The minimum direct gap of W4SeS7 (P3m1) as a function of the biaxial strain in the (0001) plane

Calculations with the unnamed code, using r2SCAN+rVV10, are employed to determine the biaxial strain in the (0001) plane at which the minimum direct gap of W4SeS7 (P3m1) equals 1.348 eV to within 0.020 eV. Calculations are, however, available only at 0, +0.8, +1.6 and +2.4 %, so the answer must be drawn from these settings alone.

We begin at +2.4 %, which gives 1.071 eV. At the extreme setting tried first, the value came out too low. This leaves only the settings on one side of it, and of these +0.8 % is the next to be tried, yielding 1.279 eV.

A straight line through the last two runs reaches the target at about +0.27 %. The nearest available setting is 0 %, which gives 1.396 eV. Although the target of 1.348 eV is bracketed by the results for 0 % and +0.8 %, two neighbouring settings, it is not matched within the tolerance by either. The best available is 0 %, at 1.396 eV. A linear estimate places the target at about +0.33 %.